### Finding the share of Si replaced by Sb at which Ti3TaSi8 (Amm2) reaches a given density of states near the Fermi level

At which share of Si replaced by Sb does the density of states near the Fermi level of Ti3TaSi8 (Amm2) reach 0.487 states/eV per atom, within 0.007 states/eV per atom? PBE calculations in SIESTA answer this. Calculations are available only at the following settings: 0, 4.17, 6.25 and 12.5 %.

At 4.17 %, the first run yields 0.394 states/eV per atom. The result lies below the target, and one run cannot show which way to move. The run at 6.25 % gives 0.420 states/eV per atom.

A straight line through the last two runs reaches the target at about 11.6 %. The nearest available setting, 12.5 %, gives 0.485 states/eV per atom. At 12.5 %, the result of 0.485 states/eV per atom meets the target. In all, three runs were made.

The runs appear in the table below in the order in which they were carried out.

| share replaced (%) | DOS within 0.4 eV of the Fermi level (states/eV per atom) |
|---|---|
| 4.17 | 0.394 |
| 6.25 | 0.420 |
| 12.5 | 0.485 |